I wanted the biaxial strain in the (0001) plane at which SiGe (R-3m) has a mean nearest-neighbour distance of 2.370 Å, to within 0.002 Å. To find it, I ran Tersoff in LAMMPS. Runs are possible at -2, -1, 0, +1 and +2 % and at no other settings.

First run: 0 %, result 2.391 Å.

The result so far is too high. Since stretching a crystal usually moves its atoms apart, I moved to −1 %, which gives 2.382 Å.

From a linear estimate over the last two runs, the target should be near −2.3 %. The nearest setting I can use is −2 %: 2.370 Å.

The target of 2.370 Å is met within the tolerance, and the search stops.